Al2BAs3 (I-4m2): the biaxial strain in the (110) plane needed for a wanted volume per atom

Question: what biaxial strain in the (110) plane gives Al2BAs3 (I-4m2) a volume per atom of 19.335 Å³, within 0.010 Å³? The runs below use PBEsol+D3(BJ) as implemented in SIESTA. Available settings: -1.5, -1, -0.5 and 0 %. Calculations at other settings are not possible.

I start at 0 % and obtain 19.439 Å³. Result so far: too high. It is known that stretching a crystal usually gives it more volume, which points to −1 %. That run gives 19.242 Å³. From a straight line through the last two points, the target lies at roughly −0.53 %. I use −0.5 % and get 19.341 Å³. This meets the target within the tolerance, which ends the search after three runs.